# Reaching a target lattice parameter c for RuPSe (P2_1/c) by varying the share of P replaced by Te

At which share of P replaced by Te does the lattice parameter c of RuPSe (P2_1/c) reach 6.030 Å, within 0.003 Å? We answer this with CHGNet 0.3.0+D3(BJ) calculations in the chgnet package. Runs can be carried out at 0, 8.33, 12.5 and 25 % but not in between or beyond these settings.

The first run, at 25 %, gives 6.097 Å.

Next came 8.33 %, which gave 6.031 Å. It was chosen because the first run, made at the outermost setting, had produced a value that was too high, leaving only the settings on one side.

The result falls within the tolerance, which completes the search in two runs.